# Picking one crystal from crystals that contain aluminium by its formation energy

This search goes through 8 crystals that contain aluminium, one at a time, until one shows a formation energy of -0.456 eV/atom within 0.060 eV/atom. Method: LDA in SIESTA 5.4.2.

Each candidate and its mean nearest-neighbour distance, computed earlier:

```
candidate     structure  mean nearest-neighbour distance (Å)
ScAl6GaN8            P1                                 1.89
ScAlSb2O6          Pmm2                                 1.94
Al5In2Sb2As5        R3m                                 2.52
Cr2Al            I4/mmm                                 2.41
Al2Ga3InP3N3       P31m                                 2.07
Al2NiCu          P4/mmm                                 2.47
AlIn2N3           P-3m1                                 2.19
GaAlP2            P-4m2                                 2.35
```

The choice follows earlier results for crystals that contain aluminium: those with a larger mean nearest-neighbour distance mostly have a higher formation energy as well.

1. Starting with Cr2Al: -0.113 eV/atom.
2. The value lies above the target. A smaller mean nearest-neighbour distance is called for, and GaAlP2, at 2.35 Å, gives -0.503 eV/atom.

That matches the target of -0.456 eV/atom within the tolerance. Search done after two runs.